This entry seeks the pressure at which Cu (fcc) has a lattice parameter a of 3.6080 Å. A deviation of 0.0020 Å is accepted. The runs use MEAM in LAMMPS. The permitted settings are 0, 1.5, 3 and 6 GPa. Runs at other settings are not possible.

A first calculation at 0 GPa yields 3.6133 Å. It is known that pressure usually shortens the lattice parameters. The value reached so far is too high. The next run therefore uses 3 GPa. Its result is 3.5892 Å.

The target lies between the results at 0 GPa and 3 GPa. The next run is at 1.5 GPa, between the two. It gives 3.6009 Å. Between 0 GPa and 1.5 GPa there is no further setting. Their results enclose the target of 3.6080 Å. Each misses the tolerance. The best available result is 3.6133 Å, from 0 GPa. Interpolating linearly gives about 0.6 GPa for the target.